Searching among crystals that contain selenium for a prescribed band gap

Which of 9 crystals that contain selenium has a band gap of 1.098 eV, within 0.040 eV? Calculations with GLLB-SC in GPAW answer this, one candidate at a time. It should be said that the structures were not relaxed in these calculations but had been relaxed beforehand with PBE+D3(BJ).

For guidance we have the mean atomic mass of each candidate, which is known in advance and given in the following table.

\begin{tabular}{lr}
\hline
candidate & mean atomic mass (u) \\
\hline
YInSe2S (R3m) & 78.75 \\
BiSbSe3 (R3m) & 113.53 \\
Ga8Te2Se5S (P3m1) & 77.49 \\
AlAuSe2 (Pmn2\_1) & 95.47 \\
W2Mo2Te3Se5 (P3m1) & 111.44 \\
WTeSe (P-6m2) & 130.14 \\
GaInSeS (P3m1) & 73.89 \\
W2SeS3 (P-3m1) & 90.47 \\
Zr2HfSe6 (C2/m) & 92.75 \\
\hline
\end{tabular}

Earlier results for crystals that contain selenium show that those with a higher mean atomic mass mostly have a smaller band gap. This guides the choice among the candidates.

The first candidate is W2Mo2Te3Se5, whose band gap comes out as 0.483 eV. The value is below the target, and the next candidate is therefore W2SeS3, whose mean atomic mass of 90.47 u is lower. Its result is 1.091 eV. With this value inside the tolerance, the crystal in question has been found.